Finding the right pressure for a chosen Fermi velocity in LaZn (CsCl type)

We set out to find which pressure gives LaZn (CsCl type) a Fermi velocity of 4.529 ×10⁵ m/s, within 0.030 ×10⁵ m/s, by calculating with PBEsol in Quantum ESPRESSO. The choice is limited, as the calculations can be carried out only at 0, 2, 4 and 6 GPa.

Starting at 0 GPa, we obtain 4.287 ×10⁵ m/s.
The search began at an extreme setting, and the result came out too low. That leaves settings on one side only. Trying 4 GPa next gives 4.708 ×10⁵ m/s.
A linear estimate from the last two runs points to roughly 2.3 GPa, so the next run is at 2 GPa, the nearest available, giving 4.515 ×10⁵ m/s.
This falls within the tolerance of the target, and the search ends after three runs.